**Finding the share of Fe replaced by Ni at which Fe2B (I4/mcm) reaches a wanted lattice parameter a**

This search targets a lattice parameter a of 5.0740 Å (within 0.0040 Å) for Fe2B (I4/mcm), varying the share of Fe replaced by Ni. All runs use PET-OMat-S in UPET. Runs can be performed at 0, 25, 50 and 75 %, but not at any intermediate setting.

Starting at 50 %, we obtain 5.0163 Å.

That is below the target. A second run, at 75 %, gives 4.9940 Å and shows the direction.

We reverse direction and run at 0 %, obtaining 5.0719 Å.

This is within the tolerance, so the search ends here after three runs.